# NiSi3P4 (I-42m): biaxial strain in the (001) plane required for a given density

Problem: at which biaxial strain in the (001) plane does the density of NiSi3P4 (I-42m) reach 3.46 g/cm³, within 0.01 g/cm³? Calculations with LDA in CP2K answer this. The calculations are restricted to the settings -4.5, -3, -1.5 and 0 %.

The search begins at -1.5 %, where the value is 3.34 g/cm³.

The current result is too low. It is known that stretching a crystal usually lowers its density. The search therefore moves to -4.5 %, which yields 3.46 g/cm³. The deviation from the target 3.46 g/cm³ is within the tolerance. The search ends here.